Using MACE-MPA-0 in MACE 0.3.16, we vary the biaxial strain in the (11-20) plane for SnPbCl4 (R-3m) until its density comes to 4.491 g/cm³, within 0.007 g/cm³. Only the settings -3.6, -2.4, -1.2 and 0 % are available for runs.

Starting at -2.4 %, we get 4.579 g/cm³. So far the result is too high, and stretching a crystal usually lowers its density. That points to -1.2 % as the next setting. It gives 4.534 g/cm³.

A linear estimate from the last two runs puts the target near -0.1 %. We run at 0 %, the closest setting available, and get 4.493 g/cm³. The result lies within the tolerance, and the search is done after three runs.